### Adjustment of biaxial strain in the (001) plane to reach the required mean nearest-neighbour distance of TiPt3Si4 (Pm)

This memo records a search for the biaxial strain in the (001) plane at which TiPt3Si4 (Pm) has a mean nearest-neighbour distance of 2.4455 Å, within 0.0004 Å, using PBEsol in VASP. The accessible settings are limited to -2.25, -1.5, -0.75 and 0 %.

The search starts at -1.5 %, which gives 2.4394 Å. The current value is too low. Since stretching a crystal usually moves its atoms apart, the next run uses -0.75 %. It gives 2.4426 Å.

The last two runs, joined by a straight line, give an estimate of about -0.07 %. The next run is at 0 %, the nearest setting available, and gives 2.4453 Å. The result meets the target of 2.4455 Å within tolerance. The search ends after three runs.